This search targets a minimum direct gap of 3.29 eV, within 0.01 eV, for AlGaO3 (Cm), varying the biaxial strain in the (100) plane. All runs use PBEsol in VASP 6.6.1. Runs can be performed at -0.75, 0, +0.75 and +1.5 %, and at no other setting.

A first calculation at +1.5 % gives 3.19 eV.

The first run used the extreme setting at one end of the available range, and its value was already too low. Only settings on one side of it could therefore raise the value, and the next run used +0.75 %, which gave 3.23 eV.

The result approached the target without reaching it. The next run, at -0.75 %, continues in that direction and gives 3.29 eV.

The deviation from the target is within the tolerance. The search therefore ends.